# Matching a target substitution energy within a set of lead-doped crystals that contain oxygen

We search 13 lead-doped crystals that contain oxygen for a substitution energy of 0.8 eV, within 0.2 eV, and calculate the substitution energy for one candidate at a time with MACE-MPA-0+D3(BJ) in MACE 0.3.16.

The following table shows the change in volume per atom of the candidates, which earlier calculations provide.

```
candidate,crystal structure,defect,change in volume (%)
Zn2GaNO2,Cmc2_1,"Pb-doped, cell of 36 atoms",3.204
AlPO4,C222_1,"Pb-doped, cell of 24 atoms",12.787
ScGaBi2O6,R3,"Pb-doped, cell of 40 atoms",0.169
Li5NbO5,C2/m,"Pb-doped, cell of 33 atoms",3.026
AlGaCu2O4,P-3m1,"Pb-doped, cell of 32 atoms",4.731
Al2GaInO6,R3,"Pb-doped, cell of 40 atoms",3.727
Na3ClO,Pm-3m,"Pb-doped, cell of 40 atoms",3.099
AlAgO2,Pna2_1,"Pb-doped, cell of 32 atoms",4.594
AlGa3O6,R3,"Pb-doped, cell of 40 atoms",4.438
Al2SiO5,P-1,"Pb-doped, cell of 32 atoms",6.383
GaInO3,R32,"Pb-doped, cell of 40 atoms",2.871
AlGaO3,C2/m,"Pb-doped, cell of 30 atoms",5.287
AlInCdO4,R3m,"Pb-doped, cell of 28 atoms",5.046
```

For lead-doped crystals that contain oxygen, earlier results link a larger change in volume per atom to a higher substitution energy in most cases, and this guides the choice. Our first calculation treats Pb-doped Zn2GaNO2 and gives a substitution energy of 3.2 eV. To bring the result down, we look for a crystal with a smaller change in volume per atom. Pb-doped ScGaBi2O6, at 0.169 %, gives 0.7 eV. This matches 0.8 eV within the tolerance, so the search ends here after two runs.